Adjustment of the density of Mg3BN3 (P4/mmm) by biaxial strain in the (001) plane

At which biaxial strain in the (001) plane does the density of Mg3BN3 (P4/mmm) come to 2.93 g/cm³, to within 0.01 g/cm³? Calculations with LDA in SIESTA 5.4.2 are used to answer this. Calculations are available only at the following settings: -3, -2, -1 and 0 %.

The first run, at 0 %, gives 2.84 g/cm³. So far the result is too low. It is known that stretching a crystal usually lowers its density. The search therefore moves to -1 %, which yields 2.88 g/cm³. A linear estimate based on the last two results places the target near -2.3 %. The closest setting that can be used is -2 %, and it yields 2.93 g/cm³. The deviation from the target is within the tolerance, and the search stops here.

The runs described above are listed below in the order in which they were carried out.

```
strain (%),density (g/cm³)
0,2.84
-1,2.88
-2,2.93
```